Finding the strain along [010] under uniaxial stress that gives Zr2TiSe5S (Cm) the wanted density

The question is simple to state: what strain along [010] under uniaxial stress gives Zr2TiSe5S (Cm) a density of 5.283 g/cm³, to within 0.005 g/cm³? Calculations with PBE+D3(BJ) in VASP 6.6.1 provide the answer. I can only run the calculation at the following settings: -1, 0, +1 and +2 %.

My first run is at 0 %. The result is 5.346 g/cm³. My result is too high at this point. Since stretching a crystal usually lowers its density, the next setting should be +1 %. It gives 5.313 g/cm³.

A linear estimate based on the last two runs gives about +1.9 %. Since +2 % is the nearest setting available, I run it and find 5.281 g/cm³. This is within the tolerance, so the search ends here.